The task is to find the uniaxial strain along x at which the volume per atom of SrHfN2 (R-3m) reaches 14.51 Å³, within 0.03 Å³. Calculations with PBEsol in the unnamed plane-wave code answer this. Calculations are available only at 0, +0.16, +3.19 and +4.17 %.

Run 1 is at 0 % and gives 13.99 Å³.

A result that is too low calls for a change of setting. The change is chosen because stretching a crystal usually gives it more volume. +0.16 % is taken next. It yields 14.01 Å³.

By a straight line through the last two results, the target lies at about +4.16 %. Of the available settings, +4.17 % is nearest. It yields 14.57 Å³.

The target lies between the results at +0.16 % and +4.17 %. The next run is at +3.19 %, between the two. It gives 14.43 Å³.

No setting meets the tolerance. The target of 14.51 Å³ falls between the results for +3.19 % and +4.17 %. These two settings are neighbours. +4.17 % comes closest, at 14.57 Å³. Linear interpolation puts the target at about +3.75 %.

The runs described above are listed below in the order in which they were made.

```
strain (%)  volume per atom (Å³)
0                          13.99
0.16                       14.01
4.17                       14.57
3.19                       14.43
```